Calculations with PET-MAD-S 1.6+D3(BJ) in UPET 0.3.1 are used to identify which of 11 crystals of space group P3m1 has a maximum zone-centre phonon frequency without LO shift of 390 cm⁻¹, to within 20 cm⁻¹. They are done one candidate at a time.

The mean nearest-neighbour distance of each candidate is known from earlier calculations and is listed in the following table.

```
candidate  mean nearest-neighbour distance (Å)
Ga3InS4                                   2.38
TiSnS4                                    2.50
GaInP2                                    2.40
YAlGaN3                                   2.16
Al4Se3S                                   2.41
Al4TeSeS2                                 2.43
Ga3InSe4                                  2.50
GaAlN2                                    1.90
MgCdHgS3                                  2.49
Cd2TeS                                    2.61
Si3SnC4                                   1.90
```

For crystals of space group P3m1, earlier results indicate that a larger mean nearest-neighbour distance mostly goes with a lower maximum zone-centre phonon frequency without LO shift, and the choice of candidates is guided by this.

The first candidate is Al4TeSeS2, and its maximum zone-centre phonon frequency without LO shift comes out as 460 cm⁻¹.

The value is above the target, which points to a larger mean nearest-neighbour distance. Accordingly, TiSnS4 (mean nearest-neighbour distance 2.50 Å) is calculated and gives 386 cm⁻¹.

With this value the target of 390 cm⁻¹ is met within the tolerance, and this crystal is taken as the one sought.